The question is which of 9 crystals that contain silicon has a density of 4.960 g/cm³, within 0.300 g/cm³. The density is calculated with PBE in VASP, one candidate at a time. The mean atomic mass of each candidate, known in advance, is listed here.

| candidate | structure | mean atomic mass (u) |
|---|---|---|
| SiB4C | P6/mmm | 13.9 |
| Ta5Si | F-43m | 155.5 |
| Zr2CuSi2 | P4/mmm | 60.4 |
| Si2Sn3 | P-6m2 | 82.5 |
| Pt2IrSi4 | P-6m2 | 99.2 |
| Si2S3 | R-3m | 30.5 |
| Si5P | P6/mmm | 28.6 |
| Ti2SiTe2 | P3m1 | 75.8 |
| TaSi2 | C2 | 79.0 |

What helps in picking candidates is that, for crystals that contain silicon, earlier results mostly pair a higher mean atomic mass with a higher density.

First up is Pt2IrSi4, with a density of 9.776 g/cm³. The result is above the target, so I moved to a crystal with a lower mean atomic mass, namely Si2S3 (30.5 u). That gives 2.660 g/cm³. A straight line through the last two results puts the target at a mean atomic mass of about 52.7 u. Of the remaining candidates, Zr2CuSi2 comes nearest (60.4 u), and it gives 4.934 g/cm³. So this crystal is the one, found after three runs.